### ZrGeO4 (I4_1/a): setting the band gap by biaxial strain in the (001) plane

We look for the biaxial strain in the (001) plane that gives ZrGeO4 (I4_1/a) a band gap of 7.224 eV, to within 0.020 eV. Each run is a DSH calculation in the unnamed code. Before these calculations, the crystal structures had been relaxed with another method, HSE06. We may pick from -1.5, -0.75, 0, +0.75 and +1.5 %. No other setting can be run.

We start at +0.75 %. The result is 6.939 eV. This falls short of the target. A single point cannot show the way. At +1.5 %, the second run gives 6.778 eV. Draw a straight line through the last two results. It hits the target at about −0.58 %. We run the nearest setting, −0.75 %, and get 7.129 eV. The linear estimate from the last two runs is −1.36 %. Nearest to that is −1.5 %, which gives 7.215 eV. This is within the tolerance. The search ends.